Sequential PBEsol calculations in VASP 6.6.1 are used to identify, among 11 films that contain gallium, a crystal with a minimum direct gap of 1.387 eV within 0.080 eV.

From earlier calculations, the candidates have the following mean nearest-neighbour distances:

| candidate | crystal structure | film | mean nearest-neighbour distance (Å) |
|---|---|---|---|
| Ga3AsPN(010) | Cm | 3.7 Å | 2.021 |
| Ga2In3Sb5(100) | C2 | 20.1 Å | 2.743 |
| GaAlN2(010) | Pmc2_1 | 5.4 Å | 1.832 |
| Sc3Ga2N5(001) | C2/m | 19.7 Å | 2.066 |
| AlGa2In2As5(11-20) | R3m | 6.2 Å | 2.500 |
| GaCu2BS4(100) | I-4 | 10.2 Å | 2.023 |
| Ga2InSb3(11-20) | P3m1 | 8.8 Å | 2.671 |
| GaPO4(100) | I-4 | 9.9 Å | 1.588 |
| Al3Ga3Sb2As3P(010) | Cm | 12.3 Å | 2.445 |
| Al2Ga2SbAs3(11-20) | R3m | 10.2 Å | 2.466 |
| GaIn4As4P(11-20) | R3m | 8.4 Å | 2.536 |

Among films that contain gallium, previous calculations indicate that those with a larger mean nearest-neighbour distance mostly have a smaller minimum direct gap, which is used to select the next candidate.

Starting with GaCu2BS4(100), the minimum direct gap is 1.133 eV. The value falls short of the target. GaAlN2(010), whose mean nearest-neighbour distance is smaller at 1.832 Å, is calculated next. It gives 2.533 eV. A linear estimate in mean nearest-neighbour distance gives about 1.988 Å. The best match left is Ga3AsPN(010) (2.021 Å), with 2.195 eV. We find no crystal that meets the criterion. The expected mean nearest-neighbour distance lies between 2.021 Å and 2.023 Å, as inferred from the computed values and the rule used to select candidates. None of the candidates not yet computed has a mean nearest-neighbour distance in that range. The closest computed value, 1.133 eV, belongs to GaCu2BS4(100).